Target for this search: an effective electron mass of 0.08 mₑ, within 0.02 mₑ, among 11 crystals of 5 elements. Candidates are calculated in turn with PBEsol in VASP.

Listed here is band gap for the candidates, as found in earlier calculations.

| candidate | band gap (eV) |
|---|---|
| ScInSiGeO7 (P1) | 3.331 |
| Cs2InAgCl4F2 (I4/mmm) | 1.147 |
| Zr2HfTiPb4O12 (Amm2) | 2.204 |
| GaInH6N2F6 (Cm) | 4.777 |
| SrMgHfPbO6 (Pmm2) | 1.335 |
| BaTiSnPbO6 (I-4) | 2.919 |
| YAl2Ga2InN6 (Cm) | 1.559 |
| BaSrZrHfO6 (R-3m) | 3.360 |
| Zn3CdTeSe2S (Cm) | 0.793 |
| Na2HgSiTeSe3 (Cm) | 0.446 |
| Hf4Ti2SiGeO16 (P-4m2) | 3.849 |

Among crystals of 5 elements, a larger band gap has mostly gone with a larger effective electron mass in earlier results, and the choice here follows this. A first calculation on Zr2HfTiPb4O12 yields 0.31 mₑ. Too high. Next is YAl2Ga2InN6, whose band gap of 1.559 eV is smaller, with a result of 0.35 mₑ. The result for YAl2Ga2InN6 moved away from the target, against the rule of thumb, so band gap is not all that counts. The search goes on. Since the result is too high, Zn3CdTeSe2S is chosen next for its smaller band gap of 0.793 eV, and it gives 0.09 mₑ. The search is complete after three runs, since this crystal meets the target.